Using PBEsol in GPAW, we calculate the density of states near the Fermi level of 11 crystals that contain titanium one by one until a value of 1.138 states/eV per atom, within 0.040 states/eV per atom, is found.

We begin from the mean nearest-neighbour distance of the candidates, taken from earlier calculations and given in the table that follows.

| candidate | structure | mean nearest-neighbour distance (Å) |
|---|---|---|
| TiMoTe4 | P4/mmm | 2.88 |
| HfTiC2 | P-6m2 | 2.17 |
| Hf3TiGe4 | Cmmm | 2.63 |
| TiMn2Sn | Ama2 | 2.50 |
| La2TiMoN4 | P-6m2 | 2.24 |
| TiAl3 | P4/mmm | 2.77 |
| Mg2TiB6 | Cmmm | 1.97 |
| Ti3Ir | Pm-3n | 2.55 |
| Ca2TiBiO6 | Fm-3m | 2.14 |
| Ti2SiSn | P-6m2 | 2.68 |
| TiAl | C2/m | 2.74 |

Earlier results for crystals that contain titanium show that those with a larger mean nearest-neighbour distance mostly have a higher density of states near the Fermi level. We use this to guide the choice among the candidates.

1. We begin with Hf3TiGe4, whose density of states near the Fermi level comes out at 0.280 states/eV per atom.
2. Too low. Following the rule of thumb, we move to a larger mean nearest-neighbour distance and calculate TiMoTe4 (2.88 Å), which gives 1.143 states/eV per atom.

The result agrees with the target within the tolerance, so the search ends with this crystal.